We look for the biaxial strain in the (001) plane that brings the volume per atom of ZrHfO4 (Pc) to 11.426 Å³, with a tolerance of 0.020 Å³. Each run uses r2SCAN in VASP. For this task, you pick your runs from -1.6, -0.8, 0, +0.8 and +1.6 % and from nothing else.

Run one uses -0.8 % and returns 11.071 Å³.

The current value is too low. From physics we know that stretching a crystal usually gives it more volume, so +0.8 % is the sensible next choice. It yields 11.309 Å³.

A linear estimate from the last two runs points to about +1.59 %. You take the closest setting, +1.6 %, and get 11.429 Å³.

With this result the search is complete.